### Using the pressure to reach a given mean nearest-neighbour distance for FeNi (P4/mmm)

At what pressure does the mean nearest-neighbour distance of FeNi (P4/mmm) reach 2.4759 Å, to within 0.0020 Å? We answer this with calculations using r2SCAN in VASP. Calculations are possible at 0, 2, 4 and 8 GPa, but not at any setting in between.

The first run, at 0 GPa, gives 2.5060 Å. At this stage the value is too high. We know that pressure usually brings the atoms closer together, so we move to 2 GPa and obtain 2.4978 Å. From a straight line through the two most recent points, the target lies near 7.3 GPa. At 8 GPa, the nearest available setting, the result is 2.4748 Å. This is within the tolerance, so the search stops here.